Using r2SCAN in GPAW 26.7.0, we search for the share of Ge replaced by Hf that gives Ge3SnO8 (P2) a lattice parameter c of 5.10 Å, within a tolerance of 0.02 Å. In this set of calculations, runs are possible at 0, 33.3, 66.7 and 100 % and nowhere in between.

Our first calculation is at 100 %, and it gives 5.22 Å. We started at the edge of the range and landed too high. From here the search can only go one way, so we try 66.7 %. This gives 5.09 Å. With 5.09 Å at 66.7 %, we have reached the target of 5.10 Å after two runs.